The question is which of 14 crystals of three elements reaches an elastic constant C33 of 197.58 GPa within 10.00 GPa. Calculations with SevenNet-l3i5+D3(BJ) in SevenNet 0.13.0 address one candidate at a time. Previously calculated volumes per atom of the candidates are as follows.

| candidate | structure | volume per atom (Å³) |
|---|---|---|
| Al4SbAs3 | P3m1 | 24.32 |
| La5ScO9 | R3 | 15.74 |
| Mo4SeS7 | P3m1 | 17.69 |
| Si5PbC6 | P3m1 | 11.41 |
| AgGaS2 | I-42d | 21.32 |
| In5AsP4 | R3m | 26.16 |
| Sc5Al3N8 | R-3m | 10.05 |
| Sr3Nb2O8 | R-3m | 15.88 |
| Al4GaP5 | I-4 | 20.19 |
| CuAgI2 | P3m1 | 30.15 |
| CdSnO3 | R32 | 13.27 |
| Sc4InN5 | R-3m | 11.51 |
| GaInS3 | R32 | 20.27 |
| Al5AsP4 | R3m | 20.66 |

Guide for the choice: in earlier results on crystals of three elements, those with a larger volume per atom mostly had a lower elastic constant C33.

The search begins with Al4SbAs3, which gives 115.03 GPa.

The value is too low. Al5AsP4, with a smaller volume per atom of 20.66 Å³, comes next and gives 163.86 GPa.

Linear estimate: target at volume per atom ≈ 18.13 Å³. The closest remaining candidate, Mo4SeS7 at 17.69 Å³, gives 59.39 GPa.

For Mo4SeS7 the result moved the wrong way. This shows that volume per atom alone does not determine the outcome. The search continues. Since the result is below the target, the next candidate should have a smaller volume per atom. We choose Si5PbC6 (11.41 Å³), which gives 375.03 GPa.

A straight line through the last two results puts the target at a volume per atom of about 14.94 Å³. Nearest among those left: La5ScO9 (15.74 Å³), giving 96.48 GPa.

The last two results, joined by a straight line, place the target near a volume per atom of 14.17 Å³. CdSnO3, with 13.27 Å³, is closest of those left. Result: 193.53 GPa.

With a target of 197.58 GPa, this crystal meets the criterion, and no further crystals are needed.